At which biaxial strain in the (110) plane does the maximum zone-centre phonon frequency without LO shift of FeNi (P4/mmm) reach 228.94 cm⁻¹, within 0.50 cm⁻¹? We answer this with SevenNet-l3i5 calculations in SevenNet. We can run the calculation only at 0, +0.5, +1 and +1.5 %.

We begin at 0 % and obtain 235.91 cm⁻¹. An extreme setting starts the search, and its result exceeds the target. This leaves candidates on one side only. Among them, +0.5 % comes next and gives 232.28 cm⁻¹.

A straight line through the two latest runs meets the target near +0.96 %. The closest setting on offer is +1 %. It returns 228.83 cm⁻¹. This meets the target 228.94 cm⁻¹ within the tolerance and ends the search after three runs.

For reference, the next table gathers all of these runs in the sequence in which they were performed.

| strain (%) | max. phonon at Γ, no LO shift (cm⁻¹) |
|---|---|
| 0 | 235.91 |
| 0.5 | 232.28 |
| 1 | 228.83 |